**Finding the share of Sc replaced by Ti that gives ScZnSi (P-6m2) the wanted distance to the site's neighbours**

The question addressed here is at which share of Sc replaced by Ti the distance to the site's neighbours of ScZnSi (P-6m2) reaches 2.8433 Å, within 0.0020 Å, and calculations with the unnamed plane-wave code at the r2SCAN+D3(BJ)-ATM level are used to answer it. Because runs can be performed only at 0, 8.33, 16.67 and 25 %, the discussion that follows is confined to these settings.

Starting at 16.67 %, one obtains 2.8476 Å.
Being too high, the value calls for a second run to find the direction, and at 25 % this yields 2.8425 Å.
Since this meets the target of 2.8433 Å within the tolerance, the search ended here, having required two runs in all.
Between the calculated settings, exactly 2.8433 Å would correspond to roughly 23.69 %.